For CsPbBr3 (cubic perovskite), the question is which strain along [001] under uniaxial stress gives a band gap of 1.32 eV within 0.02 eV. It is answered with PBEsol calculations, run in VASP 6.6.1. The choice is limited to -4.5, -3, -1.5 and 0 %, since these are the only settings at which runs can be made.

At −4.5 %, the first run yields 1.09 eV. A result below the target from the first run, made at an extreme setting, leaves only one side of the range to explore. The search therefore moves to −3 %, where the value is 1.22 eV. Drawing a straight line through the two latest points puts the target at roughly −1.8 %. At −1.5 %, the nearest available setting, the result is 1.33 eV. Since this falls within the tolerance, the search is complete after three runs.